To find out which biaxial strain in the (11-20) plane brought the volume per atom of BaAgBi (P6_3/mmc) to 32.6 Å³ (within 0.1 Å³), I did a series of calculations in VASP with PBEsol. The set of settings open to calculation was -3, -1.5, 0, +1.5 and +3 %, and nothing else.

I started at 0 %, which gave 31.9 Å³. With the result too low, I used the fact that stretching a crystal usually gives it more volume to pick the side of the next step. +3 % gave 33.2 Å³. The last two runs, joined by a straight line, pointed to about +1.6 %. The closest setting I could use was +1.5 %, and it gave 32.6 Å³. That matched the target of 32.6 Å³ within the tolerance, so I stopped.